### Tuning the lattice parameter c of ZrSnSeS3 (P3m1) through the pressure

The question is at what pressure the lattice parameter c of ZrSnSeS3 (P3m1) equals 11.2521 Å, give or take 0.0400 Å. Each run is a PBE+D3(BJ) calculation in VASP. The available settings are 0, 1.5, 3, 4.5 and 6 GPa, and no others.

At 4.5 GPa, the result is 11.1155 Å. The value so far is too low. Since pressure usually shortens the lattice parameters, the next setting to try is 3 GPa. It gives 11.2641 Å. This meets the target, and we stop. An interpolation between the runs suggests that 11.2521 Å is hit exactly at about 3.12 GPa.